The mean nearest-neighbour distance of Ni3Pd (Cmmm) as a function of biaxial strain in the (100) plane

To determine the biaxial strain in the (100) plane that gives Ni3Pd (Cmmm) a mean nearest-neighbour distance of 2.5634 Å (within 0.0040 Å), I performed calculations with MEAM in LAMMPS. The available data are limited to the settings -3.6, -2.4, -1.2 and 0 %.

A first calculation at 0 % yields 2.5762 Å. The search has so far produced a value that is too high. As stretching a crystal usually moves its atoms apart, the setting to try next is -1.2 %. Its result is 2.5616 Å.

That is close enough to 2.5634 Å, and the search is complete. By interpolation, the setting that gives exactly 2.5634 Å lies near -1.05 %.